Finding the share of N replaced by Si that gives GaIn3N4 (Pm) a chosen lattice parameter c

The target is a lattice parameter c of 6.137 Å for GaIn3N4 (Pm), within 0.030 Å, and the variable to adjust is the share of N replaced by Si. Each run was a calculation with SevenNet-l3i5+D3(BJ) in SevenNet 0.13.0. For this part of the report, the only settings that could be modelled were 0, 6.25, 12.5 and 25 %.

A first run was made at 25 %, and the result is 6.577 Å. The first run used the setting at one end of the available range, and the value it gave was too high. This meant that only the settings on one side of it were left to try, so the next run used 12.5 %, which gave 6.219 Å. The last step went the right way but not far enough, so the next run was further on, at 6.25 %. It gives 6.120 Å. Since this is within the tolerance, the search stopped at this point, having taken three runs. An interpolation between the runs suggests that exactly 6.137 Å corresponds to about 7.32 %.